The aim is to find the biaxial strain in the (0001) plane at which In4Se3S (P3m1) has a strain normal to the plane of 0.8 %, to within 0.1 %. Runs are made with PET-MAD-S 1.6+D3(BJ) in UPET 0.3.1. The calculations are limited to -1.5, -0.75, +0.75 and +1.5 %, and no other settings are possible.

We start at +1.5 % and obtain −1.0 %. The value so far is too low. Since a crystal that is stretched in a plane usually gets thinner across it, the next setting should lie on the side that corrects this, so the next run uses −0.75 %. It gives 0.4 %. A straight line through the last two runs reaches the target at about −1.39 %. The nearest available setting is −1.5 %, which gives 0.8 %. With this, the target 0.8 % is met within the tolerance. The search is complete.